Among 13 crystals of space group P-62m that contain nitrogen, we look for one whose density comes to 4.465 g/cm³, with a tolerance of 0.500 g/cm³. We compute the density candidate by candidate, using r2SCAN in the unnamed plane-wave code. Each candidate comes with a known mean atomic mass, listed in the table below.

\begin{tabular}{lr}
\hline
candidate & mean atomic mass (u) \\
\hline
VN & 32.5 \\
NbN & 53.5 \\
Sr2H3Se6N & 55.5 \\
Sr2H3NO6 & 24.0 \\
ZrTa2N3 & 82.5 \\
Ca2H3NO6 & 16.1 \\
Ba2H3S6N & 40.3 \\
Ta2NbN3 & 82.8 \\
Ta2VN3 & 75.8 \\
TaNb2N3 & 68.1 \\
Ba2H3NO6 & 32.3 \\
Ta2WN3 & 98.0 \\
TaW2N3 & 98.4 \\
\hline
\end{tabular}

Among crystals of space group P-62m that contain nitrogen, a higher mean atomic mass mostly goes with a higher density, according to earlier results. This guides which candidate I pick next.

We begin the search with Sr2H3NO6. Its density comes out as 3.572 g/cm³. Since the last value is too low, the next candidate is VN, with a higher mean atomic mass of 32.5 u. We obtain 5.870 g/cm³. A straight line through the last two results places the target at a mean atomic mass of about 27.3 u. Of the remaining candidates, Ba2H3NO6 comes closest (32.3 u), and it gives 4.052 g/cm³. The result falls within the tolerance, so this is the crystal the search is after.